Which of 13 crystals of space group Pm-3m has a shear modulus of 57.8 GPa, to within 4.0 GPa? To answer this, the shear modulus is calculated for one candidate at a time, with PET-OMat-S+D3(BJ) in UPET. For each candidate, the volume per atom is already known from previous calculations. These values are collected below.

| candidate | volume per atom (Å³) |
|---|---|
| K8Se3S | 35.800 |
| Ca3AsN | 20.820 |
| La3LuN4 | 17.086 |
| Sr4SeS3 | 27.679 |
| Ca3SbN | 22.186 |
| Sr3NCl3 | 26.355 |
| Sr3AsCl3 | 31.637 |
| Sr4Se3S | 29.317 |
| K8SeS3 | 33.928 |
| LaLu3N4 | 14.484 |
| Mg3ZnO4 | 9.504 |
| Sr3SbCl3 | 34.763 |
| Ca3BiCl3 | 30.401 |

For crystals of space group Pm-3m, previous results indicate that the shear modulus is mostly lower where the volume per atom is larger. The search makes use of this when choosing the next crystal.

1. First, Sr4Se3S is calculated, giving 30.2 GPa.
2. Since the value falls short of the target, the next candidate should have a smaller volume per atom. This is Ca3SbN, at 22.186 Å³, which yields 55.4 GPa.

This crystal meets the requirement, and the search is complete.